Calculations with PET-OMat-S+D3(BJ) in UPET were used to find the share of Ge replaced by Si that brought the mean nearest-neighbour distance of Ge5SnN8 (Pm) to 1.7859 Å, within 0.0030 Å. The runs were limited to 0, 40, 60, 80 and 100 %. No other settings were possible.

Run 1 was made at 40 % and gave 1.7933 Å. Since the value was too high and one run gave no direction, the next run was placed at 60 %. Result: 1.7772 Å. Neither 40 % nor 60 % gave a result within the tolerance, although the target of 1.7859 Å fell between them and no setting lay between the two. The nearest result was 1.7933 Å, from 40 %. Interpolating linearly between them gave an estimate of about 49 %.